Which of 13 crystals of space group P3m1 reaches an elastic constant C11 of 40.69 GPa, within 4.00 GPa? We answer by computing candidates in turn with PBE in the unnamed code. The following table lists the volume per atom of every candidate from earlier calculations.

| candidate | volume per atom (Å³) |
|---|---|
| CdHgTeSe | 33.3 |
| Mg6TeSe4S | 27.4 |
| CaTiSeO2 | 15.1 |
| CaTiTeO2 | 16.8 |
| AlGa2Sb2As | 27.9 |
| GaIn2Sb2N | 27.0 |
| Si5Sn | 22.8 |
| SiC7 | 6.9 |
| In2CO | 17.1 |
| Al3As2P | 22.6 |
| Zn2Hg2SeS3 | 24.2 |
| Be3Cd3Se5S | 22.6 |
| Pb6TeSe5 | 37.9 |

Among crystals of space group P3m1, those with a larger volume per atom mostly have a lower elastic constant C11, according to earlier results. The search uses this trend.

Si5Sn is calculated first. The result is 140.58 GPa.

The result is too high. We therefore pick a crystal with a larger volume per atom: GaIn2Sb2N, at 27.0 Å³. It gives 70.15 GPa.

A straight line through the last two results puts the target at a volume per atom of about 28.8 Å³. Among the remaining candidates, AlGa2Sb2As comes nearest, at 27.9 Å³. It gives 94.56 GPa.

Against the rule of thumb, AlGa2Sb2As increases the distance to the target. The volume per atom is thus not all that counts. Since the value is above the target, we try CdHgTeSe, with a larger volume per atom of 33.3 Å³. This gives 57.15 GPa.

By a linear estimate, the target corresponds to a volume per atom of about 35.7 Å³. Pb6TeSe5, at 37.9 Å³, is the nearest remaining choice. It yields 42.99 GPa.

It matches 40.69 GPa within the tolerance. The search ends after five runs.